We look for the thickness of a film with (11-20) faces that brings the mean nearest-neighbour distance of AlAg (WC type) to 2.736 Å, with a tolerance of 0.003 Å. The calculations use PET-OMat-S as implemented in UPET 0.3.1. We can run calculations at 6, 7.4, 8.9 and 10.4 Å, and at no other settings.

At 8.9 Å, the starting point, the result is 2.715 Å. That falls short of the target, but with one point we cannot say which way to move. A run at 7.4 Å gives 2.711 Å.

We went the wrong way, so the next run goes to 10.4 Å instead. It gives 2.737 Å. Since this lies within the tolerance, no further runs are needed.